**Finding the pressure that gives Al2SbP (P-4m2) a chosen basal-plane lattice thermal conductivity at 300 K**

Using PET-OMAD-S+D3(BJ) in UPET, we look for the pressure that brings the basal-plane lattice thermal conductivity at 300 K of Al2SbP (P-4m2) to 26 W/(m K), with a tolerance of 1 W/(m K). The available settings are limited to 0, 1, 2 and 4 GPa.

At 4 GPa, the first calculation yields 24 W/(m K). The value from the first run, made at one end of the range of settings, is too low. The remaining candidates all lie on one side of it. Taking 1 GPa next, we get 31 W/(m K). Between 1 GPa and 4 GPa the value passes the target. Trying 2 GPa, inside that range, we get 29 W/(m K). The target of 26 W/(m K) sits between the results for 2 GPa and 4 GPa, two neighbouring settings, but neither comes within the tolerance. The search therefore ends with no setting found. The closer result belongs to 4 GPa at 24 W/(m K), and a straight line between the two gives about 3.2 GPa as the point where the target would be met.

Here is a summary of all the runs above, kept in the order in which they were carried out.

```
pressure (GPa)  basal-plane lattice thermal conductivity at 300 K (W/(m K))
4                                                                        24
1                                                                        31
2                                                                        29
```